Exercise: setting the lattice parameter b of CdCu2SiTe4 (Aem2) by changing the share of Te replaced by Se

Using r2SCAN in the unnamed plane-wave code, we search for the share of Te replaced by Se at which the lattice parameter b of CdCu2SiTe4 (Aem2) equals 8.147 Å within 0.030 Å. In this exercise, calculations are limited to 0, 12.5, 62.5, 87.5 and 100 %.

The calculation at 12.5 % comes out at 8.643 Å. This value is above the target. With only one point, the direction is not yet clear, so we try 0 % next and get 8.726 Å. Fitting a straight line through the last two runs gives about 87 % for the target. The next run is therefore at 87.5 %, the nearest available setting, and gives 8.148 Å. This is within the tolerance, so the search ends here.